**Selecting a crystal with a target longitudinal speed of sound from crystals that contain sulfur**

Which of 13 crystals that contain sulfur reaches a longitudinal speed of sound of 3.80 km/s, within 0.09 km/s? To answer this, the longitudinal speed of sound is calculated with SevenNet-l3i5 in SevenNet, one candidate after another. Earlier calculations have already provided the volume per atom for every candidate, and these values are collected below.

```json
[
  {"candidate": "LiNbS3", "structure": "R-3", "volume per atom (Å³)": 20.19},
  {"candidate": "Co2NiSn2S2", "structure": "C2/m", "volume per atom (Å³)": 16.05},
  {"candidate": "CsHf2AlS5O", "structure": "Amm2", "volume per atom (Å³)": 23.79},
  {"candidate": "GeSeS", "structure": "P4/mbm", "volume per atom (Å³)": 21.95},
  {"candidate": "ZrMoS8", "structure": "P422", "volume per atom (Å³)": 19.74},
  {"candidate": "Zn2Cd2Se3S", "structure": "Pm", "volume per atom (Å³)": 25.88},
  {"candidate": "Ba2PbBiS6", "structure": "C2/m", "volume per atom (Å³)": 27.99},
  {"candidate": "Rb4MoS4", "structure": "P-43m", "volume per atom (Å³)": 34.99},
  {"candidate": "CdHgTeS", "structure": "P3m1", "volume per atom (Å³)": 31.47},
  {"candidate": "Mg6TeSO12", "structure": "R-3", "volume per atom (Å³)": 10.73},
  {"candidate": "Mn4ZnCdS8", "structure": "F-43m", "volume per atom (Å³)": 17.52},
  {"candidate": "Li4ZrS3O", "structure": "Cmc2_1", "volume per atom (Å³)": 17.96},
  {"candidate": "TiGe2S2O4", "structure": "P1", "volume per atom (Å³)": 18.68}
]
```

Among crystals that contain sulfur, a larger volume per atom has mostly gone together with a lower longitudinal speed of sound in earlier results, which provides a guide for the search.

The search begins with Li4ZrS3O, whose longitudinal speed of sound comes out as 5.11 km/s. The result is too high, so a candidate with a larger volume per atom is needed, and CsHf2AlS5O, at 23.79 Å³, gives 4.57 km/s. A linear estimate from the two latest results gives a volume per atom of about 32.10 Å³ for the target, and CdHgTeS, which at 31.47 Å³ comes nearest among the remaining crystals, gives 2.86 km/s. Drawing a straight line through the two most recent results places the target near a volume per atom of 27.25 Å³, so Ba2PbBiS6, the closest of those left at 27.99 Å³, is calculated next and yields 3.35 km/s. The last two results, joined by a straight line, point to a volume per atom of about 24.79 Å³. The search therefore continues with Zn2Cd2Se3S, whose volume per atom of 25.88 Å³ is the closest among those left, and obtains 3.83 km/s. With this result, the crystal in question is identified as the one that was sought, after five runs in total.